Searching films that contain tin for a target electron affinity

The aim is to find, among 9 films that contain tin, one whose electron affinity is 3.18 eV within 0.09 eV. Candidates are done one at a time, with LDA in CP2K.

For each candidate, the band gap is already known from earlier calculations. The values follow.

<table>
<tr><th>candidate</th><th>crystal structure</th><th>film</th><th>band gap (eV)</th></tr>
<tr><td>Ge2Sn(001)</td><td>C2/m</td><td>5.4 Å, H-capped</td><td>1.21</td></tr>
<tr><td>GeSn(100)</td><td>Pmma</td><td>4.3 Å, H-capped</td><td>1.58</td></tr>
<tr><td>MgSnN2(11-20)</td><td>R3m</td><td>3.4 Å</td><td>1.23</td></tr>
<tr><td>SnO2(001)</td><td>Fd-3m</td><td>6.7 Å</td><td>1.17</td></tr>
<tr><td>Ge3Sn(11-20)</td><td>R3m</td><td>4.2 Å, H-capped</td><td>1.87</td></tr>
<tr><td>Ge2SnN4(010)</td><td>P2_1/m</td><td>6.4 Å</td><td>0.68</td></tr>
<tr><td>PbSnS2(110)</td><td>P4/mmm</td><td>11.8 Å</td><td>0.92</td></tr>
<tr><td>SnPbTeS(11-20)</td><td>R3m</td><td>6.5 Å</td><td>0.34</td></tr>
<tr><td>GeSn2C(11-20)</td><td>R3m</td><td>3.9 Å</td><td>0.49</td></tr>
</table>

The candidates are films that contain tin. In earlier results for such crystals, a larger band gap mostly went with a smaller electron affinity. This rule guides the search.

1. Ge2Sn(001) goes first and gives 3.53 eV.
2. The result lies above the target. Next is MgSnN2(11-20), with a larger band gap of 1.23 eV. It gives 4.41 eV.
3. The rule of thumb fails for MgSnN2(11-20), since the result moved away from the target. More than the band gap plays a role. The search goes on. Being too high, this points towards a larger band gap. The candidate Ge3Sn(11-20), with a band gap of 1.87 eV, gives 2.81 eV.
4. A straight line through the last two results puts the target at a band gap of about 1.72 eV. Of the candidates left, GeSn(100) is closest, at 1.58 eV. It gives 3.17 eV.

This crystal meets the target of 3.18 eV. The search stops here.